Which of 10 crystals of two elements has an effective hole mass of 1.839 mₑ, within 0.050 mₑ? To find out, the effective hole mass is calculated for one candidate at a time with r2SCAN+rVV10 in the unnamed code. The band gap of every candidate is already known from earlier calculations, as the following table shows.

```
candidate          band gap (eV)
PbO (P6_3mc)                1.83
WS2 (P6_3/mmc)              1.13
Si3N4 (P6_3/m)              4.96
InSe (P6_3/mmc)             0.85
CsF (rock salt)             6.09
InF (rock salt)             0.97
BAs (zinc blende)           1.34
PbS (Cmcm)                  1.33
CS2 (Pnma)                  3.01
BP (zinc blende)            1.38
```

Since earlier results for crystals of two elements show that a larger band gap mostly goes with a larger effective hole mass, the band gap of each candidate serves as a guide in choosing which one to try.

We start with InF, for which the calculation gives 0.231 mₑ. The result falls short of the target. We therefore choose CsF, with its larger band gap of 6.09 eV, and the calculation gives 1.839 mₑ. Because this result meets the target of 1.839 mₑ within the tolerance, this crystal is the one the search was after.